The target for Sr5Al9 (R-3m) is a density of 3.80 g/cm³, within 0.04 g/cm³. The setting to find is the share of Sr replaced by Ba, and PBE calculations in GPAW 26.7.0 are used for it. Keep in mind that runs are restricted to 0, 20, 60, 80 and 100 %.

The search begins at 60 %, with a result of 3.63 g/cm³.
The value is below the target. To see which way the setting acts, we try 100 % and get 3.93 g/cm³.
A linear estimate from the last two points puts the target near 83 %. We run the closest available setting, 80 %, and get 3.79 g/cm³.
This meets the target, and we stop.